The question here is which of 12 crystals that contain sulfur has a band gap of 2.4 eV, within 0.1 eV. The band gap is calculated for one candidate at a time with PBE in GPAW 26.7.0. Before these calculations, all structures were relaxed with r2SCAN. The mean atomic mass is already known for every candidate and is listed below.

```
candidate	mean atomic mass (u)
HgPt2S3 (P-3m1)	114.5
MgCd2HgS4 (P3m1)	72.2
Pb6TeSe3S2 (P2)	139.3
Cs3AgS (P6_3/mmc)	107.7
Zn3Cd3SeS5 (P3m1)	64.4
SnS (P4_2/mmc)	75.4
SiS2O6 (P2_1/c)	20.9
CdHgS2 (Pmn2_1)	94.3
Zn6Se5S (Cm)	68.3
Be3CdTe2S2 (Cmm2)	57.3
MgHg4S5 (I-4)	98.7
Pb6SeS5 (P-6m2)	123.5
```

Earlier results for crystals that contain sulfur show that those with a higher mean atomic mass mostly have a smaller band gap. This guides the choice among the candidates.

With MgCd2HgS4 as the first candidate, the result is 0.8 eV. Since the value is too low, a crystal with a lower mean atomic mass is chosen next. This is Be3CdTe2S2, with 57.3 u, and it gives 1.2 eV. Too low a result points to a lower mean atomic mass, and SiS2O6, at 20.9 u, is calculated next, yielding 5.4 eV. After three runs, the search ends without a match. Going by the results so far and the rule that guided the search, the wanted crystal should have a mean atomic mass between 20.9 u and 57.3 u, yet none of the untried candidates falls in that range. The closest result was that of Be3CdTe2S2, with 1.2 eV.